### Strain along [110] under uniaxial stress and the volume per atom of SiGe (zinc blende)

Calculations with r2SCAN in the unnamed code are used to find the strain along [110] under uniaxial stress at which SiGe (zinc blende) attains a volume per atom of 21.415 Å³, to within 0.010 Å³. Calculations are available only at the settings 0, +0.75, +1.5 and +2.25 %.

The search begins at +2.25 %, where the result is 21.610 Å³. It is known that stretching a crystal usually gives it more volume. As the result so far is too high, the search moves to +1.5 %, where the value is 21.512 Å³. Following a straight line through the two latest results leads to about +0.76 %. The nearest setting, +0.75 %, produces 21.414 Å³. This satisfies the tolerance, which concludes the search.